I look for a Grüneisen parameter of 1.891, within 0.030, among 9 crystals that contain nickel. Each candidate is calculated separately with PBEsol in VASP 6.6.1. Known formation energies of the candidates, from earlier calculations:

```
candidate            formation energy (eV/atom)
MgNi2Sn (Heusler)                        −0.312
Ti4NiPt3Ge4 (P-43m)                      −0.844
CaNi2Ge2 (I4/mmm)                        −0.589
ZrNi2Sn (Heusler)                        −0.566
BeNi (CsCl type)                         −0.492
ZrNi2Si2 (I4/mmm)                        −0.901
BeAlNi2 (Heusler)                        −0.529
NiRu2Mo (P-6m2)                           0.128
TaAlNi2 (Heusler)                        −0.476
```

For crystals that contain nickel, I know from earlier results that the Grüneisen parameter is mostly larger when the formation energy is higher. I pick candidates accordingly.

1. ZrNi2Sn comes first. It gives 2.544.
2. That is above the target. Next is Ti4NiPt3Ge4, with a lower formation energy of −0.844 eV/atom. Result: 1.570.
3. Below target. The next choice is CaNi2Ge2, with a higher formation energy of −0.589 eV/atom, giving 1.772.

I made three runs in total and found nothing. Judging by those results and the search rule, the wanted formation energy lies between −0.589 eV/atom and −0.566 eV/atom. I have no untried candidate there. The closest I got was 1.772, for CaNi2Ge2.